## Using the shear strain between [001] and [110] to bring the mean nearest-neighbour distance of Ba2BiSbO6 (P4/mmm) to a wanted value

Problem: at which shear strain between [001] and [110] does the mean nearest-neighbour distance of Ba2BiSbO6 (P4/mmm) reach 2.277 Å, within 0.001 Å? We answer this with PET-OMAD-S calculations in UPET. Calculations are available only at the following settings: 0, +1.2, +2.4 and +3.6 %.

Starting at 0 %, the calculation yields 2.280 Å.

Here the first result is too high, and it came from an extreme setting. That leaves settings on one side only. Taking +2.4 % next, we obtain 2.275 Å.

Drawing a straight line through the last two points gives an estimate of about +1.4 %. We run the nearest setting, +1.2 %, and get 2.277 Å.

This is within the tolerance, so the search ends.